**CdHgS2 (R3m): choosing the share of Cd replaced by Mg to obtain a given lattice parameter a**

To find the share of Cd replaced by Mg that brings the lattice parameter a of CdHgS2 (R3m) to 4.1285 Å within 0.0040 Å, a series of r2SCAN calculations was run in the unnamed plane-wave code. Calculations are, however, available only at 0, 33.3, 66.7 and 100 %, so the answer must be drawn from these settings alone.

The first run, at 100 %, gives 4.1079 Å. At the extreme setting tried first, the value came out too low. This leaves only the settings on one side of it, and of these 66.7 % is the next to be tried, yielding 4.1299 Å.

This falls within the tolerance, and the search concludes after two runs. Interpolation indicates that exactly 4.1285 Å lies at about 68.8 %.